We have 11 crystals of space group Cmcm and want one with a Young's modulus of 42 GPa, give or take 5 GPa. Each candidate gets its own SevenNet-l3i5 calculation in SevenNet 0.13.0.

Each candidate's mean nearest-neighbour distance comes from earlier calculations and appears in the table below.

```
candidate	mean nearest-neighbour distance (Å)
ThFeSe3	2.572
ThZnSe3	2.734
LiTaO3	1.923
LaGdCuO4	2.167
TiCo2Mo2Si3	2.352
HfCo2SiGe	2.363
CaIrS3	2.481
MgHf2O5	2.026
Co4Pd	2.414
ScAlGaN3	2.027
La4BiSb	3.347
```

For crystals of space group Cmcm, earlier results link the two properties in opposite directions: where the mean nearest-neighbour distance is larger, the Young's modulus is mostly lower. That pattern steers the search.

First up is ThFeSe3, yielding 93 GPa.

That is too high, so we pick a crystal with a larger mean nearest-neighbour distance: ThZnSe3, with 2.734 Å. It gives 58 GPa.

To bring the value down, we try La4BiSb, with a mean nearest-neighbour distance of 3.347 Å, which is larger. It returns 41 GPa.

The result meets the target of 42 GPa, so this crystal is the answer.